At which pressure does the mean nearest-neighbour distance of BaTe (rock salt) reach 3.4058 Å, within 0.0040 Å? Calculations with PBE+D4 in CP2K answer this. Only the settings 0, 1, 2 and 3 GPa are available for runs.

The first run, at 0 GPa, gives 3.4907 Å. So far the value is too high. Given that pressure usually brings the atoms closer together, 2 GPa is run next and produces 3.4317 Å. Drawing a straight line through the last two runs puts the target at about 2.9 GPa. The run at 3 GPa, nearest to it, gives 3.4054 Å. The result lies within the tolerance of the target, and the search stops after three runs.